### Tuning the film height of TaSe2 (sheet) by share of Se replaced by Cl

Using MACE with MACE-MPA-0, we change the share of Se replaced by Cl for TaSe2 (sheet) until its film height lies within 0.004 Å of 3.438 Å. Only 0, 4.17, 7.14 and 12.5 % are available as settings for the runs.

At 7.14 %, the first result is 3.401 Å. The value is too low, and with only one run the direction is open, so a second run is made at 0 %. Result: 3.355 Å.

A straight line through the last two results points to roughly 12.9 %. We take 12.5 %, the nearest setting available, and get 3.439 Å. That meets the target 3.438 Å within the tolerance. Search complete after three runs.